# Search over share of Zr replaced by Hf for a target band gap of La2Zr2O7 (Fd-3m)

The question here is at which share of Zr replaced by Hf the band gap of La2Zr2O7 (Fd-3m) comes within 0.020 eV of 4.265 eV. I answered it with revPBE calculations in SIESTA 5.4.2. The structures used here were relaxed beforehand with PBE. I can only run the calculation at the following settings: 0, 25, 50, 75 and 100 %.

The first run, at 50 %, gives 4.171 eV. That is too low, and one run does not show which way to go, so I made a second run at 25 %. It gives 4.089 eV. Taking the last two runs and joining them by a straight line gives about 79 % for the target. Running 75 %, the closest available, gives 4.261 eV. With this result the search is finished, after three runs in total.

For reference, I give every run in the table below, in the order of calculation.

```
share replaced (%)  band gap (eV)
50                          4.171
25                          4.089
75                          4.261
```